# How to pick, from crystals of space group Cmcm, a crystal with a given longitudinal speed of sound

Suppose we need a crystal with a longitudinal speed of sound of 7.48 km/s, within 0.20 km/s, and we have 13 crystals of space group Cmcm to choose from. The longitudinal speed of sound is calculated with PET-MAD-S 1.6 in UPET 0.3.1, one candidate at a time. Earlier calculations have already provided the volume per atom for every candidate, as shown in the table below.

| candidate | volume per atom (Å³) |
|---|---|
| WSiGe | 14.200 |
| Ti3Ru | 15.705 |
| TlGeI3 | 37.280 |
| NaBCl4 | 23.920 |
| TlCdI3 | 37.241 |
| CsNaCl2 | 30.712 |
| YRe2GeC | 15.912 |
| GaWB | 11.498 |
| MgZnHF3 | 10.723 |
| TlCl | 30.785 |
| Nb2MoN3 | 10.495 |
| K4SbP2 | 32.991 |
| InPbI3 | 41.616 |

For crystals of space group Cmcm, earlier results suggest that a larger volume per atom usually goes together with a lower longitudinal speed of sound. This gives us a useful hint about which candidate to try next.

Our first choice is Ti3Ru. Its longitudinal speed of sound turns out to be 5.86 km/s.

This is too low, so we next try a crystal with a smaller volume per atom: Nb2MoN3, whose volume per atom is 10.495 Å³. It gives 7.44 km/s.

This crystal therefore meets the target of 7.48 km/s within the tolerance, and the search stops after two runs.